The mean nearest-neighbour distance of ZrHfTi2O8 (C222) depends on the strain along [010] under uniaxial stress. Runs with PBEsol in VASP are used to find where it comes to 1.9745 Å, within 0.0005 Å. Runs can only be done at -2, -1, 0, +1 and +2 %. Nothing in between is available.

We start at 0 % and obtain 1.9787 Å. We know that stretching a crystal usually moves its atoms apart. With the value so far too high, the next setting to try is -2 %. It gives 1.9732 Å. The target lies between the results at -2 % and 0 %, so the next run is at -1 %, between them. It gives 1.9759 Å. The search ends without a setting inside the tolerance. 1.9745 Å falls between the results for -2 % and -1 %. Closest: -2 %, with 1.9732 Å. Interpolating linearly between the two gives roughly -1.5 %.

The following table summarizes every run so far, in chronological order.

| strain (%) | mean nearest-neighbour distance (Å) |
|---|---|
| 0 | 1.9787 |
| -2 | 1.9732 |
| -1 | 1.9759 |